## Finding the share of O replaced by S that gives CaTiO3 (I4/mcm) a chosen band gap

At which share of O replaced by S does the band gap of CaTiO3 (I4/mcm) come to 0.586 eV, within 0.100 eV? The following runs with r2SCAN in the unnamed code settle this. In this workflow the setting can take the values 0, 16.7, 50, 83.3 and 100 % and nothing in between.

The first run, at 16.7 %, gives 2.652 eV. The result lies above the target. A second run at 0 % is needed to find the direction, and it gives 2.741 eV. The last step went the wrong way, so the next run is at 83.3 %, on the other side. It gives 0.202 eV. The target is bracketed by the runs at 16.7 % and 83.3 %. A run at 50 %, in between, gives 0.907 eV. The workflow stops here and reports that no setting reaches the target. The target of 0.586 eV lies between the results of the adjacent settings 50 % and 83.3 %, and neither is within the tolerance. Of the two, 50 % is closer, giving 0.907 eV. A linear estimate between them suggests about 65 %.

The runs from this workflow are gathered in the table below, in the order of execution.

```
share replaced (%),band gap (eV)
16.7,2.652
0,2.741
83.3,0.202
50,0.907
```